# Finding the share of Hf replaced by Zr at which Hf3Te2Se2S2 (C2) reaches a target volume per atom

We sought the share of Hf replaced by Zr at which the volume per atom of Hf3Te2Se2S2 (C2) reaches 26.958 Å³, within 0.010 Å³, using r2SCAN+D3(BJ) calculations in the unnamed plane-wave code. Within this study, runs can be made at 0, 33.3, 66.7 and 100 % and at no other setting.

At 100 %, the initial calculation yields 27.181 Å³. 66.7 % was tried next, because the first run, made at the end of the range of settings, gave a value that was too high and left candidates on one side only. It gave 27.118 Å³. Moving further in the same direction, to 0 %, yields 26.952 Å³. Since this result is within the tolerance, no further runs were needed. In total, the search took three runs.